**The volume per atom across crystals that contain oxygen and the search for a chosen value**

The question addressed here is which of 15 crystals that contain oxygen has a volume per atom of 10.1 Å³, within 0.2 Å³. The volume per atom is calculated with PBEsol in VASP for one candidate at a time. The search can draw on the mean atomic mass, known for every candidate and set out in the table below.

| candidate | mean atomic mass (u) |
|---|---|
| ScInB2O6 (R-3) | 27.7 |
| TaBiO4 (I4_1/a) | 75.7 |
| Ag2O (CdI2 type) | 77.2 |
| CaMo2PbO8 (I-4) | 47.3 |
| SrCaRuSnO6 (P4mm) | 44.3 |
| TaAlGe2O6 (Fm-3m) | 44.9 |
| KLaHfO4 (P4/nmm) | 60.1 |
| Ta2Nb4O15 (Cm) | 46.4 |
| RhO2 (rutile) | 45.0 |
| LuGaO3 (cubic perovskite) | 58.5 |
| CO2 (fluorite) | 14.7 |
| WSn3Pb3O12 (R3) | 71.2 |
| Ba2CuCl2O2 (I4/mmm) | 63.0 |
| MgHfO3 (Cmce) | 50.2 |
| Li4ReO4 (I4/m) | 30.9 |

Earlier results for crystals that contain oxygen show that those with a higher mean atomic mass mostly have a larger volume per atom, and this trend guides the choice of candidates.

The first crystal calculated is KLaHfO4, which gives 15.4 Å³. Because the value exceeds the target, ScInB2O6 is tried next, since its mean atomic mass of 27.7 u is lower. It returns 10.2 Å³. This crystal thus meets the target of 10.1 Å³, which concludes the search.